**Target maximum instantaneous d-shell moment in crystals that contain copper**

The question is which of 11 crystals that contain copper has a maximum instantaneous d-shell moment of 0.7 μB, within 0.1 μB. The maximum instantaneous d-shell moment is calculated with PBEsol+DMFT in w2dynamics, one candidate after the other. Structure relaxation was done with r2SCAN prior to the calculations listed here. DMFT describes the paramagnet at 600 K. Below is the maximum lasting d-shell moment for each candidate. These values come from earlier calculations.

| candidate | max. lasting moment of a d shell (μB) |
|---|---|
| VCu8 (I4/mmm) | 2.782 |
| Nb3Cu4 (I4/mmm) | 0.179 |
| MnCu4HgGe2Te8 (Amm2) | 4.307 |
| TiCu2 (Cmcm) | 0.318 |
| AlCuPd2 (Heusler) | 0.019 |
| Cu8Ru (I4/mmm) | 0.428 |
| CaCuO2 (P4/mmm) | 0.218 |
| Co3CuPd4O8 (R-3m) | 1.756 |
| SrCu2O3 (Cmmm) | 0.796 |
| Al2Ni2Cu3Ag3 (Pm) | 0.403 |
| CuO (rock salt) | 0.923 |

Earlier results for crystals that contain copper show that those with a larger maximum lasting d-shell moment mostly have a larger maximum instantaneous d-shell moment. This guides the choice.

Candidate 1 is VCu8, with a result of 3.1 μB. Above the target, so we move to a smaller maximum lasting d-shell moment. Nb3Cu4 has 0.179 μB and gives 1.8 μB. The result is above the target. Next is AlCuPd2, whose maximum lasting d-shell moment is smaller, at 0.019 μB. It gives 0.7 μB. With 0.7 μB, AlCuPd2 meets the target of 0.7 μB. The search used three runs.